# Looking among crystals of space group Cm for a given band gap

I go through 14 crystals of space group Cm one by one, calculating the band gap with r2SCAN in GPAW 26.7.0, until one is within 0.07 eV of 0.78 eV. The geometries come from an earlier relaxation with PBE.

The candidates with their known mean atomic mass:

```
candidate   mean atomic mass (u)
Al2Ga3Sb4P                 78.11
LiSbSe2                    71.66
Bi2SeC                    127.24
ZrSn3Te2S6                 74.58
SiGeSn                     73.14
Y2HfTiO7                   46.92
ReWP4                      82.32
YGa4InN6                   47.22
MnZnCd2S4                  59.17
Si11Ge                     31.80
Y5GaN6                     49.86
Si5GeSnC3                  36.78
Cd6SnTe6Se                116.98
VMoH                       49.30
```

I go by a trend from earlier results for crystals of space group Cm: the ones with a higher mean atomic mass mostly have a smaller band gap. The first crystal I calculate is VMoH, with a band gap of 0.00 eV. Below target, so I go to Si11Ge, with a lower mean atomic mass of 31.80 u, and get 0.79 eV. This is the crystal sought. Search finished after two runs.